# Which of the crystals that contain oxygen has the wanted band gap

Target: a band gap of 1.962 eV, within 0.100 eV, among 12 crystals that contain oxygen. Candidates are computed in turn with LDA+U in SIESTA. The structures were relaxed beforehand with PBEsol, a different method. The table gives the known mean atomic mass for every candidate.

```
candidate   structure  mean atomic mass (u)
BaSrZrTiO6       Pmm2                    46
Cu2O            Pn-3m                    48
Mg4HfSnO8        P2/m                    37
TiSnPb2O6        Pmm2                    68
ZrTiPb2O6      P4/mcc                    65
Si2CO6           C222                    18
B2AsPO8           I-4                    21
Ca3VO4          Pm-3m                    29
CuCrO2           C2/m                    37
CaZr2PbO6        Pmm2                    53
ZrTiO4         I4_1md                    34
ZrTiO4          I-4m2                    34
```

Among crystals that contain oxygen, those whose mean atomic mass is higher have mostly shown a smaller band gap in earlier results. The search uses this as a guide. Starting with Ca3VO4, the calculated band gap is 2.700 eV. This is too high. The next candidate should have a higher mean atomic mass. Mg4HfSnO8, at 37 u, gives 3.420 eV. The result for Mg4HfSnO8 moved away from the target, against the rule of thumb, so mean atomic mass is not all that counts. The search goes on. To come down, the next choice is CaZr2PbO6, whose mean atomic mass of 53 u is higher. It gives 3.191 eV. The result is too high. Next comes TiSnPb2O6, whose mean atomic mass is higher (68 u). It gives 1.931 eV. That matches the target of 1.962 eV, so this is the crystal sought, found after four runs.